# Crystals of space group Cm: finding a crystal by its effective hole mass

Which of these 13 crystals of space group Cm reaches an effective hole mass of 1.496 mₑ? A miss of up to 0.060 mₑ is allowed. We compute the effective hole mass of one candidate after another, using PBE in GPAW 26.7.0. The structures were relaxed beforehand with PBEsol. Below is the band gap for each candidate. These values come from earlier calculations.

| candidate | band gap (eV) |
|---|---|
| Si3GeC4 | 2.29 |
| Al5Sb2As2P | 1.00 |
| LuY3Si6N8O6 | 2.83 |
| Ga5InAs2P4 | 0.88 |
| Ga3In3As2P4 | 0.43 |
| Zn4Be2Te3Se3 | 1.46 |
| AlIn3O6 | 1.20 |
| Si3SnC4 | 2.00 |
| Sc2Al3GaN6 | 3.02 |
| Y3Ga2InN6 | 1.31 |
| Al3InB2P6 | 0.46 |
| Si3PbC4 | 1.56 |
| Ga6SbAs2P3 | 0.36 |

For crystals of space group Cm, earlier results link band gap and effective hole mass. Where the band gap is larger, the effective hole mass is mostly larger too. That steers the search.

1. Our first choice is Al3InB2P6. The calculation gives 0.390 mₑ.
2. The value falls short. We choose Y3Ga2InN6 next, since its band gap, 1.31 eV, is larger. It gives 0.585 mₑ.
3. This is below the target. Next comes Si3SnC4, whose band gap is larger: 2.00 eV. It gives 0.673 mₑ.
4. The result is below the target. We move to LuY3Si6N8O6, with a larger band gap of 2.83 eV. Its result is 1.531 mₑ.

That matches 1.496 mₑ. The search ends after four runs.